We wanted to find the biaxial strain in the (0001) plane at which the minimum optical phonon frequency of LiAlS2 (P3m1) came to 86 cm⁻¹, within 1 cm⁻¹, and answered this with PBEsol calculations in Quantum ESPRESSO. Only -3, -1.5, 0, +1.5 and +3 % were open to calculation, so the answer had to be chosen from among these values.

Starting at 0 %, we found 80 cm⁻¹. As the first value was too low and its trend unknown, a second run was made at -1.5 %, which gave 74 cm⁻¹. Treating the last two results as lying on a straight line gave an estimate of about +1.5 %, so the next run was made at +1.5 %, yielding 86 cm⁻¹. This was within the tolerance of the target, and the search ended after three runs.